The search covers 11 crystals that contain lanthanum for a formation energy of -2.8653 eV/atom ± 0.1000 eV/atom. Each candidate is calculated separately with PBEsol in VASP.

Mean atomic mass is already known for each candidate:

```
candidate,structure,mean atomic mass (u)
LaYRh2As2,Imm2,97.2
La3Ag,P6_3/mmc,131.2
LaMg,CsCl type,81.6
La2ScFeO6,Pm,47.5
LiLa3Ag4,Im-3m,106.9
La2Sc4GaInN8,Cmmm,47.1
LaTi2FeO6,I-42m,38.6
LaMg2TaN4,I-4m2,53.1
La2ZrFeS6,Fm-3m,61.7
LaPd2P2,I4/mmm,82.7
LaYAl2O6,P-3m1,37.8
```

In earlier results for crystals that contain lanthanum, the mean atomic mass and the formation energy mostly rise together. A candidate with a higher mean atomic mass is therefore expected to have a higher formation energy.

The first candidate is LaPd2P2, with a formation energy of -1.0794 eV/atom. The result is above target. Next is LaYAl2O6, with a lower mean atomic mass of 37.8 u, giving -3.2531 eV/atom. Estimating linearly, the target corresponds to a mean atomic mass of about 45.8 u. La2Sc4GaInN8, at 47.1 u, is run next and gives -1.1638 eV/atom. From a straight line through the last two points, the target lies at a mean atomic mass of roughly 39.5 u. LaTi2FeO6, with 38.6 u, comes closest and gives -2.7403 eV/atom. The results and the guiding rule place the required mean atomic mass between 37.8 u and 38.6 u, for a target of -2.8653 eV/atom. No remaining candidate has a mean atomic mass in that range, so the search ends here. The nearest value obtained was -2.7403 eV/atom, for LaTi2FeO6.